Which share of Sb replaced by P puts the density of K4Sb3 (Cmcm) where I want it

I am searching for the share of Sb replaced by P that brings the density of K4Sb3 (Cmcm) to 3.0 g/cm³, within 0.1 g/cm³. Each run is a PBE calculation in VASP. I can only run the calculations at 0, 16.7, 66.7, 83.3 and 100 %.

At 83.3 % the result is 2.1 g/cm³.
Too low. With a single point I cannot tell the direction, so I tried 16.7 % as well and got 2.8 g/cm³.
Still short of the target after a step the right way. I tried 0 %, further on: 3.0 g/cm³.
Close enough to 3.0 g/cm³. Search done.